The target is a formation energy of -3.4209 eV/atom ± 0.0700 eV/atom. Among 14 crystals of space group P4_2/mnm that contain oxygen, candidates are calculated one by one using PBE (GPAW). Earlier calculations give the mean nearest-neighbour distance of each candidate:

```
candidate	mean nearest-neighbour distance (Å)
MgTa2O6	2.01
MgO	1.97
Ta2FeO6	2.01
Ta2ZnO6	2.01
CrO2	1.91
WO2	1.98
ZrO2	2.11
HfO2	2.11
TiO2	1.96
VO2	1.93
Ni2TeO6	1.93
Cr2TeO6	1.96
MoO2	2.01
GeO2	1.90
```

Previous results for crystals of space group P4_2/mnm that contain oxygen establish a tendency for the formation energy to be lower where the mean nearest-neighbour distance is larger. The search makes use of this.

The first calculation, for Cr2TeO6, yields -1.5478 eV/atom.

Since the result is too high, the next candidate has a larger mean nearest-neighbour distance. ZrO2, with 2.11 Å, gives -3.4125 eV/atom.

This is the crystal that was sought, and the search ends.